## Finding the biaxial strain in the (001) plane at which MnN (I4/mmm) reaches a wanted maximum atomic spin moment

We look for the biaxial strain in the (001) plane at which MnN (I4/mmm) has a maximum atomic spin moment of 3.293 μB (to within 0.009 μB), using TM in VASP. Runs can be performed at -1, 0, +1 and +2 %, but not at any intermediate setting.

Our first run is at 0 % and gives 3.208 μB. Too low so far. To see which way to move, we add a run at -1 %, giving 3.161 μB.

Drawing a straight line through the latest two points puts the target near +1.8 %. At +2 %, the closest setting, the result is 3.314 μB. With the target between the values at 0 % and +2 %, we run at +1 % and get 3.270 μB. The target of 3.293 μB lies between the results for +1 % and +2 %, which are neighbouring settings, but neither is within the tolerance. The closest is +2 %, with 3.314 μB. A straight line between the two results reaches the target at about +1.5 %.